Which pressure brings the shear modulus of LiH (rock salt) to 59 GPa within 2 GPa? PBEsol runs in VASP 6.6.1 decide it. Choice of setting is restricted to 0, 5, 10 and 20 GPa.

Run 1, at 0 GPa, gives 46 GPa.

Too low at the first run, which used the outermost setting. The next run therefore uses 10 GPa and gives 65 GPa.

By a linear estimate the target lies at about 6.8 GPa. Next run at 5 GPa, the nearest setting: 56 GPa.

No match. The target of 59 GPa sits between the results for the adjacent settings 5 GPa and 10 GPa, both outside tolerance. 5 GPa is closest with 56 GPa. A straight line between the two results meets the target at roughly 6.7 GPa.